A crystal with a chosen minimum direct gap among crystals with the zinc-blende structure

The question was which of 10 crystals with the zinc-blende structure comes to a minimum direct gap of 3.10 eV, within 0.20 eV. I calculated the minimum direct gap one candidate at a time with DD-RSH-CAM in VASP. The crystal structures themselves had been relaxed beforehand with r2SCAN.

The table below lists the mean atomic mass of each candidate, which was already known.

```json
[
  {"candidate": "ZnSe", "mean atomic mass (u)": 72.18},
  {"candidate": "SiC", "mean atomic mass (u)": 20.05},
  {"candidate": "AlAs", "mean atomic mass (u)": 50.95},
  {"candidate": "CdTe", "mean atomic mass (u)": 120.00},
  {"candidate": "AlSb", "mean atomic mass (u)": 74.37},
  {"candidate": "BeO", "mean atomic mass (u)": 12.51},
  {"candidate": "ZnTe", "mean atomic mass (u)": 96.49},
  {"candidate": "BP", "mean atomic mass (u)": 20.89},
  {"candidate": "InP", "mean atomic mass (u)": 72.90},
  {"candidate": "BeTe", "mean atomic mass (u)": 68.31}
]
```

In earlier results for crystals with the zinc-blende structure, the ones with a higher mean atomic mass mostly have a smaller minimum direct gap, so I picked candidates with that in mind.

The first candidate was BP, with a minimum direct gap of 4.41 eV. Since the result was above the target, I moved to BeTe, with a higher mean atomic mass of 68.31 u, and got 4.72 eV. BeTe did not behave as the rule of thumb suggested and moved the result away from the target. Evidently the mean atomic mass is not the whole story, and I kept going. Since the result was above the target, I moved to ZnTe, with a higher mean atomic mass of 96.49 u, and got 2.41 eV. Being too low, the result pointed to a crystal with a lower mean atomic mass. That was AlSb, at 74.37 u, with a result of 2.12 eV. The rule of thumb failed for AlSb, whose result lay further from the target, so the mean atomic mass alone does not settle it. The search continued from that point. Being too low, the result pointed to a crystal with a lower mean atomic mass. That was ZnSe, at 72.18 u, with a result of 2.98 eV. This is therefore the crystal the search was meant to find, reached after five runs.